Candidates among crystals of space group Pm that contain sulfur for a specified formation energy

I search 8 crystals of space group Pm that contain sulfur for a formation energy of −0.825 eV/atom ± 0.020 eV/atom, calculating one candidate after another with rev-vdW-DF2 in CP2K 2026.2.

For each candidate, the mean nearest-neighbour distance is already known from earlier calculations:

| candidate | mean nearest-neighbour distance (Å) |
|---|---|
| TiSnSe2S2 | 2.525 |
| Mo4TeSe4S3 | 2.499 |
| NbW3S8 | 2.434 |
| Ti2Sn2Se3S5 | 2.514 |
| V2W2SeS7 | 2.387 |
| W3MoSe4S4 | 2.461 |
| Sn4Te2SeS | 2.946 |
| Re3WTe7S | 2.666 |

Within crystals of space group Pm that contain sulfur, earlier results link a larger mean nearest-neighbour distance to a higher formation energy in most cases. I let this steer the search. Starting with TiSnSe2S2, I obtain −0.766 eV/atom. The result is above the target. Next is Mo4TeSe4S3, whose mean nearest-neighbour distance is smaller at 2.499 Å. It gives −0.722 eV/atom. Mo4TeSe4S3 moved the result further from the target, so the mean nearest-neighbour distance alone is not a reliable guide. Since the result is above the target, NbW3S8 is chosen next for its smaller mean nearest-neighbour distance of 2.434 Å. Its result is −0.906 eV/atom. A linear estimate places the target at about 2.463 Å in mean nearest-neighbour distance. Among the remaining crystals, W3MoSe4S4 (2.461 Å) is nearest. Its result is −0.812 eV/atom. This is the crystal I was looking for, so the search ends here.